We calculate the maximum atomic spin moment of 10 films with (111) faces that contain platinum one after the other with PBEsol in the unnamed code, until a value lies within 0.100 μB of 3.864 μB.

For each candidate, the mean nearest-neighbour distance is known from earlier calculations:

| candidate | crystal structure | film | mean nearest-neighbour distance (Å) |
|---|---|---|---|
| Fe2Co3Pt15(111) | – | 11 Å, Fe at the surface | 2.671 |
| Ti2Co3Pt15(111) | – | 11 Å, Ti at the surface | 2.681 |
| Ti2Co3Pt3(111) | – | 8 Å, Pt at the surface | 2.463 |
| Fe2Ni3Pt3(111) | – | 8 Å, Pt at the surface | 2.454 |
| Ni6CuPt(111) | – | 8 Å, Pt at the surface | 2.453 |
| Fe3Pt(111) | Cu3Au type | 6.4 Å | 2.577 |
| TaMnPt6(111) | – | 9 Å, Ta at the surface | 2.671 |
| MnPt3(111) | Cu3Au type | 11.2 Å | 2.706 |
| Fe6PdPt(111) | – | 8 Å, Pd at the surface | 2.546 |
| GdScPt6(111) | – | 9 Å, Sc at the surface | 2.788 |

Within films with (111) faces that contain platinum, earlier results link a larger mean nearest-neighbour distance to a larger maximum atomic spin moment in most cases. Candidates are chosen with this in mind.

1. First, Fe2Ni3Pt3(111) is calculated. Its maximum atomic spin moment is 2.915 μB.
2. The result falls short of the target. Moving to a larger mean nearest-neighbour distance, we take Fe6PdPt(111) (2.546 Å), which gives 2.803 μB.
3. For Fe6PdPt(111), the rule of thumb fails: the result moved away from the target. The mean nearest-neighbour distance alone does not settle the matter, so the search goes on. Since the value is below the target, the next candidate has a larger mean nearest-neighbour distance: Fe3Pt(111) at 2.577 Å, giving 2.817 μB.
4. To bring the value up, TaMnPt6(111) is chosen for its larger mean nearest-neighbour distance of 2.671 Å. It yields 3.771 μB.

This crystal fits the requirement within the tolerance, which completes the search after four runs.